The volume per atom of ScAs (rock salt) as a function of pressure

To pin down the pressure at which ScAs (rock salt) had a volume per atom of 19.04 Å³, within 0.07 Å³, a series of PBEsol runs was made in the unnamed plane-wave code. Only a fixed set of settings was available for the simulations: 0, 2, 4 and 8 GPa.

The search began at 0 GPa, which gave 19.80 Å³. The value so far was too high. Since pressure lowers the volume per atom, the next run used 2 GPa, which gave 19.39 Å³. A straight line through the last two runs reached the target at about 3.7 GPa. The nearest available setting was 4 GPa, which gave 19.03 Å³. With that, the target of 19.04 Å³ was met, and the search stopped.